## Screening films that contain phosphorus by ionisation energy

I wanted to find, among 12 films that contain phosphorus, one with an ionisation energy of 5.10 eV give or take 0.03 eV. Each candidate was calculated in turn with PBEsol in VASP 6.6.1.

Here is the mean nearest-neighbour distance for each candidate, taken from earlier calculations:

```
candidate,crystal structure,film,mean nearest-neighbour distance (Å)
In5SbAs3P(11-20),R3m,8.7 Å,2.615
RbTiPBr2(11-20),P-6m2,8.4 Å,2.632
Al3GaInP5(11-20),R3m,7.8 Å,2.353
ZnSnP2(110),I-42d,7.9 Å,2.376
BP(110),zinc blende,11.2 Å,1.929
In2AsP(110),–,"8 Å, As at the surface",2.540
Al4InAs2P3(100),Imm2,6.0 Å,2.397
Ga4InP5(11-20),R3m,7.8 Å,2.350
Ga2In3P5(100),C2,18.0 Å,2.419
Al4SbAs2P(010),Cm,10.2 Å,2.424
Al2AsP(11-20),P3m1,15.7 Å,2.375
AlGa2SbP2(11-20),P3m1,4.0 Å,2.347
```

In earlier results for films that contain phosphorus, the ones with a larger mean nearest-neighbour distance mostly had a lower ionisation energy, which is what I used here.

I started with Ga4InP5(11-20), which gives 5.33 eV. Since the value is too high, the next choice is Al4SbAs2P(010), whose mean nearest-neighbour distance is larger at 2.424 Å. The result is 5.23 eV. A straight line through the last two results puts the target at a mean nearest-neighbour distance of about 2.520 Å. Of the candidates left, In2AsP(110) comes nearest with 2.540 Å, and it gives 4.94 eV. Going through my results again, the search rule says the crystal I want should have a mean nearest-neighbour distance somewhere from 2.424 Å to 2.540 Å. I checked the candidates I haven't run yet, and none of them lands there. The closest value I have is 5.23 eV, for Al4SbAs2P(010), so I'll leave the search at that.